This entry searches 12 crystals of three elements for one with a maximum zone-centre phonon frequency without LO shift of 1139 cm⁻¹, allowing 30 cm⁻¹. I calculate candidates in turn with SevenNet-0, using SevenNet.

Here is the mean atomic mass of each candidate, known beforehand.

```
candidate,structure,mean atomic mass (u)
Co2IrSi6,P-3m1,53.18
FeHgPt2,P4/mmm,161.65
ScV4N5,P4/mmm,31.88
Li3TaO4,I4/mmm,33.22
Co2RhMo,P3m1,79.18
BePt2Ge,Heusler,117.95
HfCrC2,R-3m,63.63
NbW2Si6,Fmmm,69.90
Ti4CN2,I4/mmm,33.07
Al3CoIr2,C2/m,87.39
TiSiO4,P6_3,23.32
NiRuSn8,I-4c2,110.94
```

Earlier results for crystals of three elements show that those with a higher mean atomic mass mostly have a lower maximum zone-centre phonon frequency without LO shift. This guides the choice of the next candidate. Starting with Al3CoIr2, the maximum zone-centre phonon frequency without LO shift is 370 cm⁻¹. Since the value is too low, a lower mean atomic mass is needed. TiSiO4 has 23.32 u and gives 1119 cm⁻¹. That matches the target of 1139 cm⁻¹, and the search stops after two runs.